Which of the crystals of space group R3 that contain selenium has the wanted transverse speed of sound

Which of 12 crystals of space group R3 that contain selenium has a transverse speed of sound of 1.976 km/s, within 0.040 km/s? Calculations in UPET with PET-MAD-S 1.6 answer this, one candidate after another.

For each candidate, earlier calculations provide the volume per atom. The table collects these values.

```
candidate    volume per atom (Å³)
K6NbVSe8                     31.9
Pd4Sb4Te3Se                  23.6
K6NbAsSe8                    32.1
Al2GaInSe6                   22.0
Pd4Bi4Te3Se                  24.9
Mg3Zn3Se2S4                  22.2
K6NbPSe8                     31.9
Ge7Te6Se                     27.4
K6TaNbSe8                    32.6
Pd4Sb4TeSe3                  22.4
ZrCdAu6Se6                   25.4
Pd4Bi4TeSe3                  23.7
```

Earlier results for crystals of space group R3 that contain selenium show a pattern. Those with a larger volume per atom mostly have a lower transverse speed of sound. This guides our choice among them.

The first candidate is Pd4Sb4Te3Se. Its transverse speed of sound comes out at 1.906 km/s.

This is below the target. A smaller volume per atom should help. Pd4Sb4TeSe3 has a volume per atom of 22.4 Å³, and its result is 1.948 km/s.

This is within the tolerance of the target. This crystal is the one we were looking for.